## Search over strain along [111] under uniaxial stress for a target minimum optical phonon frequency in BeS (zinc blende)

The aim is to find the strain along [111] under uniaxial stress for which BeS (zinc blende) has a minimum optical phonon frequency of 518 cm⁻¹, with a tolerance of 2 cm⁻¹. Each run is a calculation with PBE in GPAW. Keep in mind that runs exist for -3, -1.5, +1.5 and +3 % only.

A first calculation at −3 % yields 565 cm⁻¹. With the first run at the edge of the range and its value too high, there is just one direction left. We continue with −1.5 % and obtain 563 cm⁻¹. The value moved toward the target, though not far enough. A run further on, at +1.5 %, gives 540 cm⁻¹. From a linear estimate based on the last two runs, the target should lie at about +4.4 %. Running at +3 %, the closest available setting, gives 519 cm⁻¹. This is within the tolerance, so the search stops here.